## Which of the crystals that contain cobalt has the Fermi velocity we want

The question is which of 10 crystals that contain cobalt has a Fermi velocity of 4.4 ×10⁵ m/s, within 0.1 ×10⁵ m/s. I calculated the Fermi velocity for one candidate at a time, with AM05 in Elk. The geometries come from an earlier relaxation with PBEsol. That is not the method behind the values here.

Each candidate's mean atomic mass is already available. I list them below.

```
candidate	structure	mean atomic mass (u)
AlCoCu	half-Heusler	49.82
Al2CoCu	P4/mmm	44.11
CoCu	CsCl type	61.24
Fe2CoNi	P4/mmm	57.33
CoCu	WC type	61.24
CoCu	R-3m	61.24
TaCo2Rh	P4/mmm	100.43
FeCo	CsCl type	57.39
Al2CoRu	Heusler	53.49
CoSi2	fluorite	38.37
```

Among crystals that contain cobalt, a higher mean atomic mass mostly goes with a lower Fermi velocity. That is what earlier results show. It guided my choice here.

The search began with FeCo. That gives 3.8 ×10⁵ m/s. The result is below the target. I moved to a crystal with a lower mean atomic mass, AlCoCu with 49.82 u. It comes out at 3.0 ×10⁵ m/s. With AlCoCu, the rule of thumb failed. Other factors besides mean atomic mass matter here. With the result too low, we chose CoSi2, whose mean atomic mass of 38.37 u was lower. Its calculation gave 7.6 ×10⁵ m/s. From the last two runs, a linear estimate gives a mean atomic mass of roughly 46.34 u. Al2CoCu has 44.11 u, the nearest of those left. The result is 4.4 ×10⁵ m/s. That matches the target of 4.4 ×10⁵ m/s. The search ends with this crystal, after four runs.